Finding the biaxial strain in the (001) plane at which CaIn2Si2 (P4mm) reaches a target density

The density of CaIn2Si2 (P4mm) depends on the biaxial strain in the (001) plane. Runs with r2SCAN in GPAW 26.7.0 are used to find where it comes to 3.80 g/cm³, within 0.01 g/cm³. Runs can only be done at -1, 0, +1 and +2 %. Nothing in between is available.

A first run at 0 % gives a value of 3.90 g/cm³. We know that stretching a crystal usually lowers its density. With the value so far too high, the next setting to try is +1 %. It gives 3.85 g/cm³. A straight line through the two latest runs crosses the target at about +2.0 %. The run at +2 %, nearest to this, gives 3.80 g/cm³. This meets the tolerance, which ends the search after three runs.